**Search over biaxial strain in the (001) plane for a target minimum direct gap of AlIn3As2P2 (Pmm2)**

Using PBE in GPAW 26.7.0, I searched for the biaxial strain in the (001) plane at which AlIn3As2P2 (Pmm2) has a minimum direct gap of 0.406 eV, within 0.004 eV. Only the settings -3, -1.5, 0, +1.5 and +3 % are open to calculation here.

The first run, at 0 %, gives 0.372 eV. Since the result is too low and one run cannot show the direction, I ran a second calculation at +3 %. The result is 0.294 eV. A straight line through the last two runs reaches the target at about -1.3 %. The nearest setting available is -1.5 %, which gives 0.394 eV. The change went the right way but fell short. Going further, to -3 %, gives 0.404 eV. With this result the search is finished, after four runs in total.

All runs are collected in the following table in the order in which they were carried out.

| strain (%) | minimum direct gap (eV) |
|---|---|
| 0 | 0.372 |
| 3 | 0.294 |
| -1.5 | 0.394 |
| -3 | 0.404 |